At which biaxial strain in the (001) plane does HfNiSn (half-Heusler) attain a band gap of 0.24 eV within 0.01 eV? I address this question with LDA in FLEUR. All structures were relaxed with PBEsol prior to the calculations reported here. Calculations were feasible at 0, +1.2, +2.4 and +3.6 % and at no other setting.

I start at 0 % and obtain 0.41 eV. My first result, obtained at one limit of the settings, exceeded the target. With only one direction left to explore, I ran +2.4 % next and obtained 0.24 eV. This matches the target of 0.24 eV within the tolerance, so I stopped the search after two runs.